This search looks for a crystal with a mean nearest-neighbour distance of 1.85 Å, within 0.03 Å, among 9 crystals of three elements. Each candidate in turn gets a MACE-MPA-0 calculation in MACE 0.3.16.

The following table gives the mean atomic mass of the candidates, known before the search.

```
candidate,structure,mean atomic mass (u)
NbMnGe4,C2/m,73.06
TiTa2C3,P-3m1,74.30
CaCO3,R3m,20.02
VMo2Si6,Fmmm,45.71
Co3PtSi4,Amm2,60.53
ScAlAs2,I4_1/amd,55.45
LiCoF4,I4_1/amd,23.64
HgOs4Pb,P-6m2,194.78
La2AsO2,I4/mmm,76.95
```

Among crystals of three elements, a higher mean atomic mass mostly goes with a larger mean nearest-neighbour distance, according to earlier results. The search uses this to choose among the candidates.

First, we calculate TiTa2C3 and obtain 2.21 Å. This is too high, so the next candidate has a lower mean atomic mass: LiCoF4, at 23.64 u. It gives 1.86 Å. This crystal is the one the search looks for, so the search ends here.